Which of 15 crystals of space group Pmm2 that contain nitrogen has a maximum zone-centre phonon frequency without LO shift of 620 cm⁻¹, within 20 cm⁻¹? We calculate the maximum zone-centre phonon frequency without LO shift for one candidate at a time, with PBEsol in VASP 6.6.1. Earlier work gives us the mean nearest-neighbour distance for all candidates. The table collects them.

| candidate | mean nearest-neighbour distance (Å) |
|---|---|
| NbVN2 | 2.1140 |
| TiCrN2 | 2.0346 |
| BaCaIN | 2.5758 |
| TaNb3N4 | 2.1909 |
| YScAl2N4 | 2.0987 |
| ZrHfTi2N4 | 2.1660 |
| VMoN2 | 2.0927 |
| AlC2N | 1.6593 |
| Al2In2P3N | 2.2052 |
| AlBAsN | 1.8157 |
| Al4SbPN2 | 2.1371 |
| AlBSbN | 1.8876 |
| AlInSbN | 2.1842 |
| TaNb3As2N2 | 2.3832 |
| CrMoN2 | 2.0761 |

Earlier results for crystals of space group Pmm2 that contain nitrogen show that those with a larger mean nearest-neighbour distance mostly have a lower maximum zone-centre phonon frequency without LO shift. We use this to guide the choice.

First we calculate CrMoN2. We get 646 cm⁻¹.

Above the target. Next comes NbVN2, with a larger mean nearest-neighbour distance of 2.1140 Å. It gives 631 cm⁻¹.

This is the crystal we are looking for, so the search ends.